**Finding a target elastic constant C33 among crystals that contain antimony**

An elastic constant C33 of 96.97 GPa, within 6.00 GPa, is looked for among 12 crystals that contain antimony. Candidates are calculated singly with r2SCAN+rVV10 in the unnamed plane-wave code.

For reference, mean nearest-neighbour distance is listed below for all candidates, taken from calculations made earlier.

```
candidate    structure  mean nearest-neighbour distance (Å)
SrSb2O6          P-31m                                 2.05
ScPb2SbO6       P4/mmm                                 2.15
SnSb2O6             R3                                 2.02
PbSb2O6             R3                                 2.04
Sb2Te2S            R3m                                 2.90
Bi5SbTe3Se3       P3m1                                 3.01
Bi5Sb3             R3m                                 3.00
AlGaSbAs           R3m                                 2.50
InGe2SbS5         P3m1                                 2.58
GaAlSb2          P-4m2                                 2.65
Ca4Sb2O         I4/mmm                                 2.67
In2SbP            P3m1                                 2.62
```

The candidates were chosen with the help of a trend seen in earlier results for crystals that contain antimony: where the mean nearest-neighbour distance is larger, the elastic constant C33 is mostly lower.

The first candidate is Sb2Te2S, for which 38.64 GPa is obtained. With the result below the target, In2SbP is calculated next, as its mean nearest-neighbour distance of 2.62 Å is smaller. This yields 112.20 GPa. Fitting a straight line to the last two results gives a mean nearest-neighbour distance of about 2.68 Å. So Ca4Sb2O is next, at 2.67 Å. Its result is 99.09 GPa. Since the result lies within the tolerance of the target, the search among the crystals is ended here, after three runs.